The aim here is to find the biaxial strain in the (001) plane at which Zr3HfO8 (P-4m2) attains a volume per atom of 11.406 Å³, to within 0.040 Å³. The volume per atom is computed with PET-OMat-S in UPET 0.3.1. It should be kept in mind that the calculations were restricted to -2, -1, 0, +1 and +2 %.

At -1 %, the initial run returns 11.302 Å³. The current value is too low, and the physics offers a clear guide here: stretching a crystal usually gives it more volume. Following this, the search turns to 0 %, where the value is 11.479 Å³. No available setting meets the target of 11.406 Å³ within the tolerance. The results for the neighbouring settings -1 % and 0 % bracket it, but both miss. Of the two, 0 % comes closest, giving 11.479 Å³, and linear interpolation places the target at roughly -0.4 %.